The aim is to find, among 9 crystals of four elements, one with a minimum direct gap of 0.8 eV, give or take 0.1 eV. Candidates are calculated one by one with revPBE in Quantum ESPRESSO. Earlier calculations already give the volume per atom of each candidate:

| candidate | structure | volume per atom (Å³) |
|---|---|---|
| Ba2ZnMoO6 | Fm-3m | 13.97 |
| Al2GaInN4 | P-42m | 12.28 |
| ScSnSe2I | I-4m2 | 35.31 |
| ScAl2GaN4 | P-42m | 12.03 |
| Ba2TaAlO6 | P4/mmm | 13.29 |
| ScGa2InO6 | Cm | 12.64 |
| Ba2HfTiO6 | Amm2 | 14.59 |
| Ca2TaAlO6 | P4/mmm | 11.96 |
| Al3SbAsP | P3m1 | 24.99 |

Previous results for crystals of four elements point to a simple pattern. Where the volume per atom is larger, the minimum direct gap is mostly smaller, and the search follows that. First up is Ba2TaAlO6, which gives 1.5 eV. Above target. Next is Ba2HfTiO6, chosen for its larger volume per atom (14.59 Å³), and it gives 3.3 eV. The result for Ba2HfTiO6 moved away from the target, against the rule of thumb, so volume per atom is not all that counts. The search goes on. Since the result is too high, ScSnSe2I is chosen next for its larger volume per atom of 35.31 Å³. The result is 0.8 eV. This crystal fits the target, and the search ends here.